At what pressure does the volume per atom of CuO2 (Fd-3m) come to 11.19 Å³, within 0.05 Å³? To find out, calculations were run with SevenNet-0 in SevenNet. Calculations are available only at the settings 0, 2, 4 and 8 GPa.

A first calculation at 0 GPa gives a value of 11.67 Å³. At this stage the value was too high. It is known that pressure lowers the volume per atom. The search therefore turned to 2 GPa, and the result was 11.41 Å³.

From the last two runs, a linear estimate puts the target at roughly 3.7 GPa. At 4 GPa, the nearest setting available, the result is 11.17 Å³. That result is within the tolerance, and the search is complete after three runs.